Target: mean nearest-neighbour distance of BaSrZr2O6 (Pmm2) equal to 2.205 Å (tolerance 0.002 Å). Varied: strain along [100] under uniaxial stress. Method: PBEsol, VASP 6.6.1. No runs are provided outside the set -3, -2, -1 and 0 %.

A first calculation at 0 % gives 2.212 Å. The current value is too high. Since stretching a crystal usually moves its atoms apart, the next setting is -2 %, which gives 2.193 Å. The last two runs, joined by a straight line, give an estimate of -0.7 %. At -1 %, the nearest setting available, the result is 2.204 Å. This value meets the target within the tolerance, and the search is finished after three runs.